The question addressed here is what share of Hf replaced by Ti gives Hf4ZnAu (C2/m) a maximum zone-centre vibration frequency of 238.02 cm⁻¹, to within 3.00 cm⁻¹. Each step is a calculation with PET-OMat-S, carried out in UPET. The available settings are limited to 25, 50, 75 and 100 %.

At 75 %, the starting point, the result is 271.32 cm⁻¹.

The value is above the target. With only one point the direction is unclear, so 25 % is tried next, giving 238.00 cm⁻¹.

At 25 %, with 238.00 cm⁻¹, the target of 238.02 cm⁻¹ is met. The search took two runs.